For InAgTeS (I2_12_12_1), a volume per atom of 28.918 Å³ is wanted, within 0.010 Å³. The strain along [100] under uniaxial stress that gives it is found from r2SCAN calculations in VASP. Available settings: -2, -1, 0, +1 and +2 %. No other settings can be run.

First, -1 % is tried. It gives 28.861 Å³.

The present value is too low. The side to search is set by a known relation: stretching a crystal usually gives it more volume. Accordingly 0 % is used. It yields 28.925 Å³.

The target of 28.918 Å³ is therefore reached within the tolerance. The search stops here.

An interpolation between the runs places exactly 28.918 Å³ at about -0.11 %.